**Search over pressure for a set density of AlSb (zinc blende)**

The question is which pressure brings the density of AlSb (zinc blende) to 4.346 g/cm³, within 0.020 g/cm³. Calculations with r2SCAN in GPAW answer it. Runs are possible only at 0, 2, 4 and 8 GPa.

Run one is at 0 GPa. It gives 4.204 g/cm³. The value so far is too low. It is known that pressure raises the density. This points to 2 GPa. The run there gave 4.346 g/cm³. This matches the target within the tolerance. The search ends here.